### Searching among crystals that contain phosphorus for a target minimum direct gap

The question in this section is which of 10 crystals that contain phosphorus has a minimum direct gap of 0.705 eV, to within 0.060 eV. The minimum direct gap was calculated one candidate at a time with PBEsol in ABINIT 10.8.3.

The table below lists the formation energy of each candidate, taken from earlier calculations.

```
candidate,structure,formation energy (eV/atom)
AlIn2Sb2P,I-4m2,-0.1035
Ga5SbAs2P2,Imm2,-0.2775
AlGa2In2P5,R3m,-0.3269
In4AsP3,P3m1,-0.1904
Al4GaP5,Cm,-0.5414
SrZn2AsP,P3m1,-0.6788
AlGa2P3,P3m1,-0.4626
Al3GaAs2P2,Pm,-0.4558
AlGa2Sb2P,I-4m2,-0.1527
AlInP2,R3m,-0.3653
```

The choice of candidates was guided by earlier results for crystals that contain phosphorus, in which a higher formation energy is mostly accompanied by a smaller minimum direct gap.

1. The calculation for AlGa2Sb2P, the first candidate, gives 0.525 eV.
2. The value is below the target, so the next candidate has a lower formation energy. This is In4AsP3 (-0.1904 eV/atom), which gives 0.269 eV.
3. This is further from the target than before, despite the formation energy of In4AsP3, so the formation energy alone cannot guide the search. I carried on nonetheless. Since the result is too low, I moved to AlGa2In2P5, whose formation energy is lower at -0.3269 eV/atom, and this gives 0.740 eV.

This is close enough to 0.705 eV to meet the tolerance, so this crystal is the one that was wanted.